Calculations with PBEsol in GPAW determine at which strain along [0001] under uniaxial stress the volume per atom of SiGe (P3m1) reaches 21.726 Å³, to within 0.030 Å³. Calculations are available only at -2, -1, 0, +1 and +2 %.

The first run, at 0 %, gives 21.458 Å³. So far the result is too low. Because stretching a crystal usually gives it more volume, the search moves to +1 %. The result there is 21.600 Å³. By a linear estimate the target lies at about +1.9 %. The run at +2 %, the nearest setting, gives 21.746 Å³. That result meets the target of 21.726 Å³ within the tolerance. The search stops after three runs.

For reference, the full set of runs follows in chronological order.

| strain (%) | volume per atom (Å³) |
|---|---|
| 0 | 21.458 |
| 1 | 21.600 |
| 2 | 21.746 |